Searching crystals of space group R-3c for a wanted band gap

Using PBE0@PBE in GPAW, we calculate the band gap of 12 crystals of space group R-3c, one at a time, until we find one at 5.352 eV within 0.200 eV. Before these calculations, all structures were relaxed with PBEsol. We already know the mean atomic mass of all candidates, as the following table shows.

| candidate | mean atomic mass (u) |
|---|---|
| Ga2S3 | 47.13 |
| Al2O3 | 20.39 |
| CdCS3 | 44.12 |
| InBO3 | 34.73 |
| CaCO3 | 20.02 |
| CdCO3 | 34.48 |
| HfZnO3 | 58.37 |
| In2O3 | 55.53 |
| BaSnO3 | 60.81 |
| Ga2O3 | 37.49 |
| Cs6Cl4O | 86.84 |
| YAlO3 | 32.78 |

Among crystals of space group R-3c, a higher mean atomic mass usually goes with a smaller band gap, according to earlier results. This helps us decide which candidate to try next.

1. We begin with Ga2O3, which gives 5.126 eV.
2. That is too low, so next we take a crystal with a lower mean atomic mass: InBO3, whose mean atomic mass is 34.73 u. It gives 5.425 eV.

This crystal matches the target of 5.352 eV, so the search ends after two runs.